# Which strain along [001] under uniaxial stress gives SiGe2SnO8 (Immm) the effective hole mass we want?

Calculations with PBEsol, run in VASP, are used here to find the strain along [001] under uniaxial stress that brings the effective hole mass of SiGe2SnO8 (Immm) to 1.427 mₑ within 0.010 mₑ. The search is confined to 0, +1.5, +3 and +4.5 %, as these are the only settings at which runs can be made.

At 0 %, the starting point, the result is 1.314 mₑ. With the first run at a limit of the range and its value too low, the remaining candidates all lie on one side. Trying +3 % next gives 1.398 mₑ. A linear estimate puts the target at about +4.0 %. With +4.5 % as the closest available setting, the calculation returns 1.462 mₑ. Here the search comes up empty. Results for the neighbouring settings +3 % and +4.5 % enclose the target of 1.427 mₑ, but both miss the tolerance. Closest is +3 %, at 1.398 mₑ, and a straight line between the two results meets the target near +3.7 %.